Finding the biaxial strain in the (0001) plane at which HfSnO4 (P-3m1) reaches the wanted band gap

Goal: the biaxial strain in the (0001) plane at which the band gap of HfSnO4 (P-3m1) reaches 2.151 eV, within 0.030 eV. Calculations with PBE in FLEUR MaX-R8.1 answer this. Relaxation of the structures was done earlier, with PBE+D3(BJ). The available settings are limited to -2, -1, 0, +1 and +2 %.

Starting at -1 % gives 2.388 eV. The value is too high. With one run the direction is unknown, so we try -2 %, which gives 2.557 eV. A straight line through the last two runs reaches the target at about +0.4 %. The nearest available setting, 0 %, gives 2.215 eV.

Still short of the target after a step in the right direction. The next run, at +2 %, gives 1.865 eV. The target lies between the results at 0 % and +2 %, so the next run is at +1 %, between them. It gives 2.042 eV. The search ends without a match. Between the neighbouring settings 0 % and +1 % the result crosses 2.151 eV, but neither falls within tolerance. 0 % comes closest, with 2.215 eV, and a straight line between the two gives about +0.4 %.